We search among 14 crystals that contain magnesium for one with a band gap of 1.7 eV. A difference of 0.2 eV is allowed. Each candidate is calculated in turn with PBE+D3 in GPAW 26.7.0. We already have the mean nearest-neighbour distance for all candidates from earlier calculations. They are listed below.

```
candidate     structure  mean nearest-neighbour distance (Å)
Mg3ZnO4            Cmmm                                 2.11
MgZnAsI            P3m1                                 2.53
MgCu2       cubic Laves                                 2.59
MgF2               R-3m                                 2.03
MgZnSbI            P3m1                                 2.68
MgO         zinc blende                                 1.99
Mg3ZnSe4         P4/mmm                                 2.69
MgCl2              R-3m                                 2.51
MgZn3Se2S2         P3m1                                 2.40
Mg3ZnS4          P4/mmm                                 2.56
MgZnPI             P3m1                                 2.45
MgI2               R-3m                                 2.93
Mg2SeS            P-4m2                                 2.48
MgZnBiI            P3m1                                 2.75
```

Earlier results hold a useful hint for crystals that contain magnesium. Those with a larger mean nearest-neighbour distance tend to have a smaller band gap. So the mean nearest-neighbour distance guides the search.

The search begins with MgZnAsI, which gives 0.4 eV. This is too low. So we pick a crystal with a smaller mean nearest-neighbour distance: MgZn3Se2S2, with 2.40 Å. It gives 1.6 eV. The result is close enough to 1.7 eV, and the search stops here.